Locating a crystal with a set maximum zone-centre phonon frequency without LO shift among crystals of space group P3m1

Task: find which of 13 crystals of space group P3m1 has a maximum zone-centre phonon frequency without LO shift of 581 cm⁻¹, within 20 cm⁻¹. The maximum zone-centre phonon frequency without LO shift is calculated for one candidate at a time with PET-OMat-S in UPET.

The mean atomic mass is already known for all candidates and is listed as follows.

```
candidate   mean atomic mass (u)
TiTa2NbCo8                  81.2
CaAl2SiPb                   65.9
AlGa2Sb3                    88.6
Sc3Ga5N8                    37.2
Zn2Cd2SeS3                  66.3
Co2IN                       64.7
Al2InBAs4                   59.9
YScInN3                     48.5
Nb4V2C3N3                   46.0
Al2RhIr                     87.3
InAu2PdSb                  147.4
LiPSO                       21.5
La2MgAu2Sn                 135.8
```

For crystals of space group P3m1, earlier results link a higher mean atomic mass to a mostly lower maximum zone-centre phonon frequency without LO shift. The next candidate is chosen on that basis. The search begins with AlGa2Sb3, for which the result is 311 cm⁻¹. The value falls short of the target. Next is Sc3Ga5N8, which has a lower mean atomic mass (37.2 u). Result: 676 cm⁻¹. Fitting a straight line to the last two results gives a mean atomic mass near 50.6 u. YScInN3, with 48.5 u, is closest among those left and returns 574 cm⁻¹. The search ends here with this crystal. Total: three runs.